Target: formation energy = −0.32 eV/atom ± 0.02 eV/atom. Candidates: 9 crystals of space group P-6 that contain platinum. Method: PBEsol in GPAW, one candidate per run. The following table gives the known mean atomic mass of all candidates.

```
candidate    mean atomic mass (u)
Pd3Pt3SiGe2                   120
Ti3Pt3Si2Ge                    95
NaMgPt4                       138
LiMgPt4                       135
Ta3Pt3SiGe2                   145
Pt6SiGe2                      149
MgAuPt4                       167
Pd3Pt3Si2Ge                   115
MgCdPt4                       153
```

Rule from earlier results, limited to crystals of space group P-6 that contain platinum: a higher mean atomic mass mostly goes with a higher formation energy. This rule guides the choice.

The first candidate is Pd3Pt3SiGe2, with a formation energy of −0.59 eV/atom. Too low. Next: Pt6SiGe2, with a higher mean atomic mass (149 u). Result: −0.47 eV/atom. The value is below the target, which calls for a higher mean atomic mass. MgAuPt4, at 167 u, gives −0.31 eV/atom. With this result the crystal matches the target of −0.32 eV/atom within the tolerance, and the search stops.